Determination of the biaxial strain in the (0001) plane required for a target strain normal to the plane in Ta3Nb2C5 (R-3m)

Calculations at the PBEsol level with VASP were used to find the biaxial strain in the (0001) plane for which the strain normal to the plane of Ta3Nb2C5 (R-3m) equals 0.76 % to within 0.07 %. The search is limited to the values -1, -0.5, +0.5 and +1 %, at which calculations can be performed.

A first run at +1 % gave -0.72 %.

The value obtained so far was too low. Since a crystal that is stretched in a plane usually gets thinner across it, the search moved to +0.5 %, which gave -0.36 %.

A straight line through the last two runs reaches the target at about -1.06 %. The nearest available setting, -1 %, gave 0.73 %.

The deviation from the target of 0.76 % is smaller than the tolerance, and the search was stopped at this point.